For MoSe2 (P6_3/mmc), which biaxial strain in the (0001) plane brings the in-plane stress to 6.14 GPa? We accept a result within 0.70 GPa. Calculations are done with LDA, using GPAW. Runs are possible only at -3, -1.5, +1.5 and +3 %.

Starting at +1.5 % gives 3.34 GPa. The current result is too low. We know that more stretching needs more tensile stress. So we move to +3 %. The result there is 6.34 GPa. The tolerance is met, and no further run is needed.